**Searching crystals that contain bismuth for a wanted effective hole mass**

Here we search 12 crystals that contain bismuth for one whose effective hole mass comes to 0.41 mₑ within 0.06 mₑ. Calculations with r2SCAN+D3(BJ) in VASP are run for one candidate at a time.

Earlier calculations already give the minimum direct gap of each candidate, as listed in the following table.

| candidate | minimum direct gap (eV) |
|---|---|
| Bi2Sb2Te5Se (C2/m) | 0.300 |
| Cu2Bi2SeSO2 (P4mm) | 0.860 |
| Li2Bi2SO3 (Imm2) | 2.062 |
| BiSb3Te5Se (R3m) | 0.300 |
| Ge3Bi2O9 (P6_3/m) | 3.596 |
| ScBiSb2Te6 (R3m) | 0.763 |
| KBiO2 (R-3m) | 2.081 |
| BiSbTe3 (C2/m) | 0.430 |
| LaAl2BiO6 (P4_2/mcm) | 3.517 |
| CaMg2Bi2 (P-3m1) | 1.164 |
| Bi4Te3S3 (R3m) | 0.550 |
| Bi3SbTe5S (Cm) | 0.478 |

For crystals that contain bismuth, earlier results show that the minimum direct gap and the effective hole mass mostly rise together, so that a larger minimum direct gap goes with a larger effective hole mass. We used this trend to pick the next candidate.

Our first choice is BiSbTe3, with a calculated effective hole mass of 0.12 mₑ. The result is below the target. Following the rule of thumb, we turn to a larger minimum direct gap and try Cu2Bi2SeSO2 (0.860 eV), which gives 0.65 mₑ. A straight line through the last two results puts the target at a minimum direct gap of about 0.665 eV. Of the candidates left, ScBiSb2Te6 comes nearest, with 0.763 eV, and it gives 0.28 mₑ. After three runs, the search ends without a match. The results so far and the rule that guided the search indicate that the crystal we want should have a minimum direct gap between 0.763 eV and 0.860 eV. None of the candidates left untried falls in that range, however. The closest result came from ScBiSb2Te6, at 0.28 mₑ.